HfO2 (Pca2_1): the strain along [100] under uniaxial stress for a given volume per atom

The question is which strain along [100] under uniaxial stress brings the volume per atom of HfO2 (Pca2_1) to 11.064 Å³ within 0.007 Å³. It is answered by runs with PBEsol in the unnamed code. Results can be obtained at 0, +0.8, +1.6 and +2.4 % only.

The search starts at 0 %. The result is 11.020 Å³. So far the value is too low. It is known that stretching a crystal usually gives it more volume. This points to +1.6 % as the next setting. The result is 11.108 Å³.

Joined by a straight line, the last two runs reach the target at about +0.80 %. So the next run is at +0.8 %, the nearest setting available. It gives 11.063 Å³. This is within the tolerance. The search ends.